The question here concerns BN (zinc blende): what strain along [110] under uniaxial stress brings its volume per atom to 5.91 Å³, give or take 0.01 Å³? Calculations with PBE, carried out in CP2K, provide the answer. For this question we are restricted to runs at -2.4, -1.2, 0, +1.2 and +2.4 %.

We begin at +2.4 %, where the calculation yields 6.08 Å³.

The result up to this point is too high. It is known that stretching a crystal usually gives it more volume, so the setting has to be shifted accordingly, and with 0 % the calculation gives 5.97 Å³.

A linear estimate from the last two runs places the target at roughly -1.3 %, so the next run is at the nearest available setting, -1.2 %. It gives 5.91 Å³.

That is within the tolerance around the target of 5.91 Å³, which brings the search to an end.

All of the calculations mentioned above appear in the table below, listed in the order in which they were run.

```
strain (%)	volume per atom (Å³)
2.4	6.08
0	5.97
-1.2	5.91
```